This search looks for the pressure that brings the lattice parameter c of NiSi (Pnma) to 5.48 Å within 0.01 Å. All runs use r2SCAN in VASP. Only the settings 0, 2, 4, 6 and 8 GPa were available for the runs.

The first run, at 0 GPa, gives 5.57 Å. The value so far is too high. Since pressure usually shortens the lattice parameters, the next setting is 4 GPa, which gives 5.51 Å. From a linear estimate through the last two runs, the target lies near 6.0 GPa, so the next run is at 6 GPa, the closest setting available. It gives 5.48 Å. Here the target of 5.48 Å is met within the tolerance, after three runs in total.

For reference, each run described above appears in the following table, in order of execution.

```
pressure (GPa)  c (Å)
0                5.57
4                5.51
6                5.48
```